Among 9 crystals that contain aluminium, one with a mean nearest-neighbour distance of 1.6436 Å, within 0.0300 Å, is sought. The mean nearest-neighbour distance is calculated for one candidate at a time at the PBE+D4 level with CP2K. For every candidate, the mean atomic mass is already available and is listed below.

| candidate | mean atomic mass (u) |
|---|---|
| Al3BAs4 (P-43m) | 49 |
| AlBP2 (P-6m2) | 25 |
| Al2SiO5 (Pnma) | 20 |
| AlAs (zinc blende) | 51 |
| AlBAs2 (P-6m2) | 47 |
| Al3Ga4As3N4 (Cm) | 46 |
| NaCaAlAs2 (Pmmm) | 48 |
| Al3Ga4P3N4 (Cm) | 36 |
| AlBN2 (P-6m2) | 16 |

For crystals that contain aluminium, it is known from earlier results that the mean nearest-neighbour distance is mostly larger where the mean atomic mass is higher. This relation is applied when candidates are chosen.

Calculation of the first candidate, Al3Ga4As3N4, gives 2.0412 Å.

The value exceeds the target, so a candidate with a lower mean atomic mass is chosen. For AlBP2 (25 u), 2.0940 Å is obtained.

Against the rule of thumb, AlBP2 gives a value further from the target. The mean atomic mass is therefore not the only relevant factor, and further candidates are examined. As the result is too high, AlBN2 is calculated next, its mean atomic mass of 16 u being lower. It yields 1.6515 Å.

The target of 1.6436 Å is thus met by this crystal, and no further candidates were examined.